We want to find the strain along [0001] under uniaxial stress at which the mean nearest-neighbour distance of Hf2NbN3 (P-3m1) reaches 2.2397 Å, within 0.0007 Å. To answer this, we run PBE calculations in CP2K. For this question, results are available only for 0, +1.5, +3 and +4.5 %.

We begin at 0 %, which gives 2.2263 Å. We know that stretching a crystal usually moves its atoms apart. With the current value too low, this points to +3 % as the next setting, and the run there gives 2.2349 Å. By a linear estimate through the last two runs, the target lies near +4.7 %. The run at +4.5 %, the nearest available setting, gives 2.2400 Å. The result is within the tolerance of the target value, so no further runs are needed. In total the search took three runs.

For reference, here are all of these runs again, in the order in which they were made.

| strain (%) | mean nearest-neighbour distance (Å) |
|---|---|
| 0 | 2.2263 |
| 3 | 2.2349 |
| 4.5 | 2.2400 |